**Finding the strain along [010] under uniaxial stress that gives FeCo2Ni (C2/m) the wanted density**

I want to find the strain along [010] under uniaxial stress at which FeCo2Ni (C2/m) has a density of 8.741 g/cm³, to within 0.006 g/cm³. The runs use PBE in VASP 6.6.1. The setup allows runs at -1.5, 0, +1.5 and +3 %, with no settings in between or beyond these.

At 0 % the result is 8.693 g/cm³. So far the result is too low. It is known that stretching a crystal usually lowers its density. That points to −1.5 % as the next setting, and it gives 8.742 g/cm³. With this result inside the tolerance, the search is complete after two runs. Interpolated between the runs, 8.741 g/cm³ exactly corresponds to roughly −1.47 %.